Our goal is a longitudinal speed of sound of 6.91 km/s, within 0.20 km/s, among 10 crystals of four elements. We run SevenNet-l3i5 in SevenNet 0.13.0 on one candidate at a time. For every candidate, the mean atomic mass is known beforehand and listed here.

\begin{tabular}{lrr}
\hline
candidate & structure & mean atomic mass (u) \\
\hline
Ca2ZrSnO6 & Pm & 38.61 \\
HfTi2CN2 & P-3m1 & 52.37 \\
Li16Sb2N8O & R-3 & 17.87 \\
GaBSbAs & R3m & 69.30 \\
Mg2Cd2TeSe3 & Pmm2 & 79.74 \\
RbLaZr2S6 & P4/mmm & 59.92 \\
Ti3V3Si2C4 & P3m1 & 33.39 \\
Y2Sc2AlN5 & R3m & 36.47 \\
CoAg4PdSn2 & Pm & 104.28 \\
ZnCdHgS3 & Imm2 & 79.09 \\
\hline
\end{tabular}

Within crystals of four elements, earlier results link the two properties. Crystals with a higher mean atomic mass mostly have a lower longitudinal speed of sound, and we pick the next candidate with this in mind.

The search begins with Mg2Cd2TeSe3. Its longitudinal speed of sound is 3.70 km/s.

The value is below the target, so we go to a lower mean atomic mass. Ti3V3Si2C4, with 33.39 u, gives 8.10 km/s.

A linear estimate from the last two results points to a mean atomic mass of roughly 45.93 u. The closest candidate left is HfTi2CN2, at 52.37 u, which gives 7.17 km/s.

From a straight line through the last two results, the target should sit at a mean atomic mass of about 57.68 u. RbLaZr2S6, with 59.92 u, is the nearest remaining candidate and gives 5.42 km/s.

After four runs, the search ends without a match. Going by the results so far and the rule we used to choose candidates, the crystal we want should have a mean atomic mass between 52.37 u and 59.92 u, but none of the untried candidates falls in that range. The closest result was the one for HfTi2CN2, at 7.17 km/s.